The question here is which of 8 crystals that contain arsenic has an effective electron mass of 0.43 mₑ, within 0.01 mₑ. The effective electron mass is calculated one candidate at a time with RPBE in GPAW 26.7.0. A separate method, PBEsol, was used to relax the crystal structures before these calculations were made. The table below lists the minimum direct gap of each candidate, taken from earlier calculations.

| candidate | structure | minimum direct gap (eV) |
|---|---|---|
| Al5Ga2InSb2As6 | Pm | 0.74 |
| LiIn3As2Se2 | P-4m2 | 0.54 |
| LiInAsCl | R3m | 1.13 |
| Li6AsN | P-6m2 | 1.17 |
| Ga2InAsP2 | P3m1 | 0.87 |
| Al6Sb5As | Pm | 0.83 |
| AlInAs2 | R3m | 0.72 |
| Si2As3PO14 | P1 | 2.70 |

For crystals that contain arsenic, previous calculations suggest that a larger minimum direct gap usually goes together with a larger effective electron mass. The search made use of this trend. LiIn3As2Se2 is calculated first, with a result of 0.07 mₑ. The result lies below the target, so Li6AsN is tried next, as its minimum direct gap is larger (1.17 eV). It gives 0.43 mₑ. After two runs, Li6AsN is found to meet the target, with 0.43 mₑ.